The target is a band gap of 1.55 eV, within 0.20 eV, among 12 crystals that contain gallium. We evaluate the candidates singly with HSE06 in VASP. We take the crystal structures as relaxed with PBEsol and do not relax them again.

The following table lists the mean atomic mass, known beforehand for every candidate.

```
candidate     structure  mean atomic mass (u)
AlGaBiSb           P3m1                 106.9
Sc2GaInS6            Cm                  46.7
Y2GaInSe6         P-6m2                  83.6
AlGaCO           P6_3mc                  31.2
Ga3SbN2           I-4m2                  59.8
Ga3In3As5P           Cm                  79.9
AlGaIn4As2P4       C222                  69.1
Ga2O3              R-3c                  37.5
Li2GaRhO4         P-3m1                  31.3
GaCuTeSe             Cc                  85.0
LiGa2AgTe4          I-4                  95.6
La2AlGaO6           R-3                  47.1
```

Earlier results for crystals that contain gallium show that those with a higher mean atomic mass mostly have a smaller band gap. This guides the choice of candidates. For AlGaBiSb, the first candidate, we obtain a band gap of 0.32 eV. Since the value lies below the target, we choose a lower mean atomic mass and calculate GaCuTeSe (85.0 u), which gives 1.30 eV. From a linear estimate, the target lies at a mean atomic mass of about 79.4 u. Among the candidates left, Ga3In3As5P is closest with 79.9 u, giving 0.59 eV. Against expectation from the mean atomic mass, the value for Ga3In3As5P lies further from the target. We carry on with the search. Since the value lies below the target, we choose a lower mean atomic mass and calculate AlGaIn4As2P4 (69.1 u), which gives 1.55 eV. The search therefore ends with this crystal after four runs.